## Finding the share of Y replaced by Lu that gives Y2O3 (P-3m1) the maximum zone-centre vibration frequency we want

The question here is simple: which share of Y replaced by Lu gives Y2O3 (P-3m1) a maximum zone-centre vibration frequency of 604.27 cm⁻¹, to within 1.00 cm⁻¹? We answer it step by step with PBEsol calculations in the unnamed plane-wave code. You cannot pick any setting you like, though. A run can be carried out at 0, 25, 50, 75 and 100 % only.

Our first calculation is at 100 %. The result is 614.44 cm⁻¹.

Our first run sat at one end of the range of settings, and the value it gave was too high. The only way forward is towards the other end, so we try 50 % next and obtain 603.94 cm⁻¹. This is near enough to 604.27 cm⁻¹, so we stop after two runs.